## The volume per atom of BaTiO3 (P4mm) as a function of strain along [001] under uniaxial stress

We searched for the strain along [001] under uniaxial stress that brings the volume per atom of BaTiO3 (P4mm) to 12.810 Å³ within 0.006 Å³, calculating each setting with PET-OMAD-S in UPET. The available runs are restricted to -0.5, 0, +0.5 and +1 %, and intermediate settings were not computed.

The first run, at +0.5 %, gives 12.773 Å³.

So far the result is too low. Because stretching a crystal usually gives it more volume, the search continued with +1 % and obtained 12.810 Å³.

With this the target of 12.810 Å³ is met within the tolerance, and the search is complete.